### Finding the biaxial strain in the (11-20) plane that gives Ti2CO (R-3m) a chosen mean nearest-neighbour distance

Using PBE in CP2K, I searched for the biaxial strain in the (11-20) plane at which Ti2CO (R-3m) has a mean nearest-neighbour distance of 2.093 Å, with a tolerance of 0.002 Å. It should be said that runs could only be carried out at -2, -1, 0, +1 and +2 %, and no intermediate settings were considered.

At 0 %, the first calculation gives 2.130 Å. It is known that stretching a crystal usually moves its atoms apart. As the result up to this point was too high, this pointed towards -2 %, which gave 2.094 Å. This lies close enough to the target of 2.093 Å, and the search was therefore stopped after two runs.